Using PBEsol in the unnamed plane-wave code, I searched for the share of S replaced by Se that gives MgCdS2 (P3m1) an electronic permittivity of 5.5, within 0.1. The available settings are 0, 25, 50 and 75 %, and I have no runs between them.

At 25 %, the first result is 5.3.

As the value is too low and one run leaves the direction open, my second run is at 0 %, with 5.1.

A linear estimate from the last two runs puts the target near 50 %, so I run at 50 %, the closest available setting. It gives 5.5.

This falls within the tolerance, so I ended the search.

The table below lists all runs described above, in the order I made them.

| share replaced (%) | electronic relative permittivity |
|---|---|
| 25 | 5.3 |
| 0 | 5.1 |
| 50 | 5.5 |